## Finding a match in band gap among crystals of space group Cc

Here's a search through 11 crystals of space group Cc for a band gap of 4.34 eV (tolerance 0.20 eV). Each band gap is a revTPSS calculation in VASP, done one candidate at a time. The atomic positions and cells were relaxed with PBEsol first, and the calculations here were run on those structures. Here are the candidates with their known mean atomic mass:

| candidate | mean atomic mass (u) |
|---|---|
| LaScBe2O5 | 31.32 |
| TiAlWSn3 | 102.47 |
| AlIn2P3 | 58.26 |
| Cu2SnS3 | 57.00 |
| TiAl2WSn2 | 87.18 |
| In2S3 | 65.16 |
| Ga2S3 | 47.13 |
| AlGa2P3 | 43.23 |
| LaYBe2O5 | 36.20 |
| Al2S3 | 30.03 |
| AlIn2Sb3 | 103.65 |

Earlier results for crystals of space group Cc show that a higher mean atomic mass mostly goes with a smaller band gap, so that's a useful guide for picking the next candidate.

1. Ga2S3 comes first, at 2.11 eV.
2. That's below the target. Next is LaScBe2O5, whose mean atomic mass is lower at 31.32 u, and it gives 4.36 eV.

This crystal fits 4.34 eV, which means the search is over after two runs.